Target: a minimum direct gap of 4.7 eV within 0.2 eV, among 12 crystals of two elements. Each candidate is calculated in turn with SCAN in GPAW. The structures used here are those relaxed with r2SCAN+D3(BJ).

Known mean atomic mass of the candidates:

```
candidate,mean atomic mass (u)
GaTe (C2/m),98.66
SiBr3 (C2/m),66.95
GeI4 (P-43m),116.05
InTe (P-6m2),121.21
GeO2 (CdI2 type),34.88
BiI (C2/m),167.94
GaSe (P6_3mc),74.35
ZrSe2 (P4_2/nmc),83.06
ZrI4 (P-43m),119.76
ZrSe2 (I4_1/amd),83.06
HBr (I4mm),40.46
CdCl2 (R-3m),61.10
```

Earlier results for crystals of two elements show that a higher mean atomic mass mostly goes with a smaller minimum direct gap. This guides the choice among the candidates.

For ZrSe2 (I4_1/amd), the first candidate, the minimum direct gap is 0.5 eV. Too low. Next is HBr, whose mean atomic mass is lower at 40.46 u, giving 4.7 eV. The result is within the tolerance, and this crystal is the one sought.